**Finding the strain along [001] under uniaxial stress that gives GaAs (zinc blende) a set mean nearest-neighbour distance**

The task was to find the strain along [001] under uniaxial stress that brought the mean nearest-neighbour distance of GaAs (zinc blende) to 2.468 Å, within 0.001 Å. Calculations were done with SCAN in GPAW. The available runs covered 0, +1.5, +3 and +4.5 % and no other settings.

A first run at 0 % gave 2.456 Å. The value was too low. Since stretching a crystal usually moves its atoms apart, the next run used +3 %, which gave 2.467 Å. This was within the tolerance, and the search ended after two runs.